The task is to find the biaxial strain in the (001) plane that puts the density of In4Ni6AuPd (Pmm2) at 9.010 g/cm³, with a tolerance of 0.010 g/cm³. We calculate with PBE, using the unnamed plane-wave code. The available settings are -0.8, 0, +0.8 and +1.6 %. There are no runs at any other setting.

First run, at 0 %: 9.085 g/cm³. The value so far is too high. Since stretching a crystal usually lowers its density, the next setting to try is +1.6 %, on the side that this points to. It gives 8.927 g/cm³. A linear estimate from the last two runs gives about +0.76 %. The closest available setting is +0.8 %, and it gives 9.007 g/cm³. This lies within the tolerance of the target, and the search is done.

For reference, the runs just described, in the order they were carried out:

| strain (%) | density (g/cm³) |
|---|---|
| 0 | 9.085 |
| 1.6 | 8.927 |
| 0.8 | 9.007 |